Calculations with PBEsol in VASP 6.6.1 are used to locate the biaxial strain in the (11-20) plane at which Si (P6_3/mmc) has a density of 2.29 g/cm³, within 0.01 g/cm³. Calculations are available only at 0, +1, +2 and +3 %.

A first calculation at 0 % yields 2.33 g/cm³.

It is known that stretching a crystal usually lowers its density. Given a result that is too high, the search continued with +1 %, which gave 2.29 g/cm³.

The value falls within the tolerance, which ends the search after two runs.